Calculations with optB88-vdW in SIESTA 5.4.2 were used to establish the biaxial strain in the (110) plane at which CaLaAlO4 (I4mm) attained a minimum direct gap of 3.486 eV, with a tolerance of 0.010 eV. Structural relaxation had been carried out beforehand with PBE, and those structures were used without change. The grid of settings comprised 0, +1, +2 and +3 % only.

At +1 %, the initial calculation yielded 3.396 eV. As the first result lay below the target and its dependence on the setting was not yet known, the next run was made at +2 %. This gave 3.300 eV. A straight line through the last two runs reached the target at about +0.1 %. The nearest available setting was 0 %, which gave 3.491 eV. With 3.491 eV at 0 %, the target was reached after three runs.